Search over strain along [110] under uniaxial stress for a wanted phonon-limited electron mobility at 300 K across the stress of Si (diamond)

The aim of this search is to find the strain along [110] under uniaxial stress at which the phonon-limited electron mobility at 300 K across the stress of Si (diamond) reaches 1794.8 cm²/(V s), within 70.0 cm²/(V s). Each setting is checked by a calculation with r2SCAN in VASP 6.6.1. Mobilities combine HSE06 bands (VASP) with GGA electron–phonon couplings (Quantum ESPRESSO). No runs can be made between the listed settings, which are -2.4, -1.2, 0, +1.2 and +2.4 %.

Starting at 0 %, the workflow obtains 1606.3 cm²/(V s). As the result is too low and the direction of change is not yet known, the workflow tries +1.2 % next and obtains 997.5 cm²/(V s). Reversing the direction of the previous step, which proved wrong, the run at -1.2 % yields 1968.3 cm²/(V s). The search ends without a setting that satisfies the tolerance. Its best result comes from -1.2 %, at 1968.3 cm²/(V s). Since the target of 1794.8 cm²/(V s) falls between the values for the adjacent settings -1.2 % and 0 %, a linear estimate between them puts the matching setting near -0.6 %.

The table below lists every run described above, in the order in which it was made.

| strain (%) | phonon-limited electron mobility at 300 K across the stress (cm²/(V s)) |
|---|---|
| 0 | 1606.3 |
| 1.2 | 997.5 |
| -1.2 | 1968.3 |